The aim is to determine the biaxial strain in the (001) plane at which the volume per atom of Nb2ReWS8 (Pmm2) reaches 17.45 Å³ to within 0.05 Å³. The question is addressed through calculations with r2SCAN+D3(BJ) in VASP. Runs were possible at -3, -2, -1 and 0 % only, and the discussion below is confined to these settings.

The first calculation, at 0 %, gives 18.38 Å³. At −1 %, the calculation gives 18.07 Å³. This setting was selected because the preceding value was too high and because stretching a crystal usually gives it more volume. A linear estimate based on the last two runs places the target near −3.0 %. The closest setting that can be used is −3 %, and there the result is 17.45 Å³. This lies within the tolerance, and the search therefore ends after three runs.